The question was which of these 11 crystals that contain bromine has a maximum zone-centre phonon frequency without LO shift of 289 cm⁻¹, give or take 10 cm⁻¹. I ran the candidates one by one with rVV10 in the unnamed plane-wave code. These are the mean nearest-neighbour distances from earlier calculations, one per candidate.

| candidate | mean nearest-neighbour distance (Å) |
|---|---|
| MnNiBr2Cl2 (C2/m) | 2.5172 |
| CdGe2Br6 (P-3m1) | 2.8510 |
| Pb3I5Br (P3m1) | 3.2359 |
| BiTeBr (Pnma) | 3.0743 |
| ZnPb2Br6 (I4/mmm) | 2.8403 |
| ScPbPBr2 (P-6m2) | 2.8597 |
| SiH22C16Br6N2F2 (P-1) | 1.3163 |
| GaSBr (Pmmn) | 2.4840 |
| TiPBr (P-6m2) | 2.5342 |
| HgGe2Br6 (P-3m1) | 2.8687 |
| SnPBr (P3m1) | 2.7482 |

Among crystals that contain bromine, a larger mean nearest-neighbour distance mostly goes with a lower maximum zone-centre phonon frequency without LO shift. That guides the choice here.

First up was SiH22C16Br6N2F2. The result was 3168 cm⁻¹. The value was too high, so the next candidate needed a larger mean nearest-neighbour distance. HgGe2Br6 has 2.8687 Å. Its result was 201 cm⁻¹. From the last two results, a linear estimate suggests a mean nearest-neighbour distance of about 2.8227 Å. So I ran ZnPb2Br6, whose mean nearest-neighbour distance of 2.8403 Å is closest. That gave 189 cm⁻¹. That didn't follow the rule. The result for ZnPb2Br6 moved away from the target, so more than mean nearest-neighbour distance matters here. I kept going. As the result falls short of the target, we turned to a crystal with a smaller mean nearest-neighbour distance, namely SnPBr (2.7482 Å), which yields 289 cm⁻¹. That matches 289 cm⁻¹ within the tolerance. This is the one. It took four runs.